For Hg (P6/mmm), the strain along [0001] under uniaxial stress is to be found at which the volume per atom equals 27.55 Å³ within 0.03 Å³. Runs are made with r2SCAN in VASP. Runs are limited to the following settings: -1.6, -0.8, 0, +0.8 and +1.6 %.

The initial run is carried out at 0 % and gives 27.43 Å³. Because stretching a crystal usually gives it more volume, a value that is too low indicates on which side the search should continue. Accordingly, +0.8 % is tried next, and 27.54 Å³ is obtained. The tolerance is met, and no further runs are needed. In all, two runs were made.